The question here is which of 14 sheets that contain indium has a band gap of 0.740 eV, within 0.100 eV. We calculate the band gap for one candidate at a time, using LDA in CP2K.

We start from results that are already available. Earlier calculations give the following values of mean nearest-neighbour distance for the candidates.

| candidate | form | mean nearest-neighbour distance (Å) |
|---|---|---|
| GaInSeS | single layer | 2.4735 |
| InBiPBr | single layer | 2.7901 |
| InI3 | single layer | 2.8994 |
| In2SeS | parallel, S over a hollow | 2.5646 |
| In2Sb2Te3Se3 | single layer | 2.7842 |
| GaInSb2Te6 | single layer | 2.8519 |
| GaInSe3 | single layer | 2.4770 |
| InBr3 | single layer | 2.6691 |
| AlGa2In3Se3S3 | single layer | 2.4623 |
| GaIn2S3 | single layer | 2.3711 |
| In2TeSeS | single layer | 2.6860 |
| InSbTe2Se | single layer | 2.8686 |
| InSb | single layer | 2.9362 |
| InCl3 | single layer | 2.5110 |

In sheets that contain indium, as earlier results show, the band gap mostly decreases as the mean nearest-neighbour distance becomes larger. This served as our guide in the search.

The search begins with GaInSe3. Its band gap is 0.337 eV.

The last result falls short, so we go to GaIn2S3, where the mean nearest-neighbour distance is smaller (2.3711 Å). The calculation gives 2.102 eV.

The next candidate is chosen with a straight line through the last two results, which meets the target at a mean nearest-neighbour distance of about 2.4528 Å. This is closest to AlGa2In3Se3S3 (2.4623 Å), which gives 2.065 eV.

Since the value is too high, the next choice is GaInSeS, with a larger mean nearest-neighbour distance of 2.4735 Å. Its result is 1.934 eV.

The search is stopped at this point. Taken together, the results and the search rule place the mean nearest-neighbour distance of the wanted crystal between 2.4735 Å and 2.4770 Å, with 0.740 eV as the aim. No untried candidate has a mean nearest-neighbour distance inside that interval. The nearest value we obtained was 0.337 eV, for GaInSe3.